**Strain along [001] under uniaxial stress as a route to a target volume per atom in ZnIn2O4 (spinel)**

The question is at which strain along [001] under uniaxial stress the volume per atom of ZnIn2O4 (spinel) reaches 13.16 Å³, within 0.01 Å³. Calculations with PBE in VASP 6.6.1 answer it. Calculations are available only at -2.4, -1.2, 0, +1.2 and +2.4 %, so the answer must be chosen from these settings.

A first calculation at 0 % yields 13.25 Å³. The value so far is too high. Since stretching a crystal usually gives it more volume, the next run uses -2.4 %, which gives 13.16 Å³. The target of 13.16 Å³ is thereby reached within the tolerance, after two runs in total.